We sought the shear strain between [100] and [010] at which the mean nearest-neighbour distance of WMoSi2Ge2 (Cmmm) reaches 2.622 Å to within 0.001 Å, using PET-OMAD-S calculations in UPET. Runs are available at 0, +0.75, +1.5 and +2.25 % and at no other settings.

The first calculation, at 0 %, gave 2.626 Å. An extreme setting was used for the first run, and its value exceeded the target. The remaining candidates therefore all lay to one side of it. Moving to +1.5 % gave 2.622 Å. The result is within the tolerance, and no further runs were needed. In total the search took two runs.